Among 11 films that contain gallium, one with an ionisation energy of 5.20 eV (within 0.04 eV) is sought. Candidates are calculated one after the other with revPBE in GPAW. The crystal structures had been relaxed beforehand with PBEsol, a different method from the one used here.

Earlier calculations provide band gap for all candidates, as summarised below.

| candidate | crystal structure | film | band gap (eV) |
|---|---|---|---|
| Al3Ga2AsP4(010) | Cm | 7.8 Å | 1.316 |
| AgGaS2(110) | I-42d | 6.0 Å | 1.897 |
| Al2GaP3(11-20) | P3m1 | 7.7 Å | 1.384 |
| Ga2InSbP2(11-20) | P3m1 | 6.1 Å | 0.263 |
| Ga5As3P2(010) | Cm | 3.9 Å | 1.771 |
| AlGaS3(100) | C2/m | 15.1 Å | 1.116 |
| GaIn2AsP2(100) | Imm2 | 8.2 Å | 1.243 |
| AlGa3As2P2(010) | Cm | 7.9 Å | 1.184 |
| GaP(110) | zinc blende | 7.7 Å | 1.308 |
| Ga2SbAs(11-20) | R3m | 8.3 Å | 0.888 |
| Ga2InP3(010) | Imm2 | 17.7 Å | 0.939 |

Previous results on films that contain gallium were used as a guide. For these, a larger band gap has mostly been accompanied by a higher ionisation energy.

Al3Ga2AsP4(010) was calculated first and gives 5.37 eV.

To bring the result down, AlGa3As2P2(010) was tried, having a smaller band gap of 1.184 eV. It gives 5.19 eV.

With the target of 5.20 eV matched within tolerance, the search ends at this crystal after two runs.